Among 13 crystals that contain tellurium, which reaches a density of 8.785 g/cm³ to within 0.100 g/cm³? Calculations with UPET at the PET-OMat-S+D3(BJ) level, one crystal at a time, decide it.

Candidates and their mean atomic mass, known beforehand:

| candidate | structure | mean atomic mass (u) |
|---|---|---|
| Li2ZrTeO6 | R3 | 32.9 |
| Mg4Zn4TeSe7 | Pm | 64.9 |
| Re3Te2Se2Br | P-1 | 131.5 |
| Sb2Te2S | R3m | 106.2 |
| Cd4TeSe2S | P-42m | 95.9 |
| MnBiSbTe4 | R3m | 128.0 |
| Mg8Te7Se | Pmm2 | 72.9 |
| TeSe11 | C2 | 83.0 |
| Mg2TeS | P3m1 | 52.1 |
| Mg5PbTeSe4S | Cm | 67.0 |
| Cd6TeS5 | C2 | 80.2 |
| Zn3CdTe2SeS | P3m1 | 84.3 |
| Mo2TeSeS2 | P3m1 | 77.1 |

Among crystals that contain tellurium, a higher mean atomic mass has mostly gone with a higher density in earlier results. The choice follows this. We start with Zn3CdTe2SeS, which gives 5.382 g/cm³. Too low. Next is Re3Te2Se2Br, with the higher mean atomic mass of 131.5 u, giving 8.741 g/cm³. The target, 8.785 g/cm³, is met within tolerance, so the search ends with this crystal after two runs.